**Search over biaxial strain in the (100) plane for a prescribed band gap of ZnCdSi2As4 (I-4)**

Objective: find the biaxial strain in the (100) plane at which the band gap of ZnCdSi2As4 (I-4) reaches 0.822 eV within 0.010 eV. Each run is a TPSS calculation in VASP. The crystal structures were relaxed beforehand with HSE06. Runs are available only at the following settings: -1, 0, +1 and +2 %.

The first run is made at 0 % and gives 1.007 eV. This is above the target. One run does not show in which direction to move, so a second run is made at +2 %. It gives 0.826 eV. This meets the target within the tolerance, which concludes the search.